Which of 9 crystals that contain aluminium has a formation energy of -0.569 eV/atom, within 0.100 eV/atom? We calculate the formation energy for one candidate at a time, with PBE in Quantum ESPRESSO. We already know the mean nearest-neighbour distance of every candidate from earlier calculations. Here they are.

```
candidate,mean nearest-neighbour distance (Å)
LiAlTe2 (R-3m),2.871
Sr2TaAlO6 (P4/mmm),2.102
LaLuAl2O6 (P4/mmm),2.010
ScAl2GaN4 (Pm),1.933
YAlO3 (cubic perovskite),2.013
Al4As3P (P3m1),2.443
Sc2AlGaN4 (P4/mmm),2.148
LuAlO3 (P3m1),1.921
Al3BiO6 (R3),1.939
```

For crystals that contain aluminium, earlier results link the two properties: when the mean nearest-neighbour distance is larger, the formation energy is mostly higher. We choose candidates with this in mind. Candidate one is YAlO3. The calculation gives -3.168 eV/atom. This is too low. So we pick a crystal with a larger mean nearest-neighbour distance: LiAlTe2, with 2.871 Å. It gives -0.601 eV/atom. So this crystal is the one we want. The search ends.